# Matching the maximum zone-centre phonon frequency without LO shift of Al2AsN (P4/mmm) to a goal through the strain along [100] under uniaxial stress

At what strain along [100] under uniaxial stress does the maximum zone-centre phonon frequency without LO shift of Al2AsN (P4/mmm) come to 491.9 cm⁻¹, within 1.0 cm⁻¹? Calculations with LDA in VASP answer this. The available settings are limited to -4.5, -3, -1.5 and 0 %.

The first calculation is done at 0 %. It comes out at 499.6 cm⁻¹.

The value from the first run, made at one end of the range of settings, is too high. The remaining candidates all lie on one side of it. Taking -1.5 % next, we get 492.5 cm⁻¹. The result is close enough to the target, so we are done after two runs.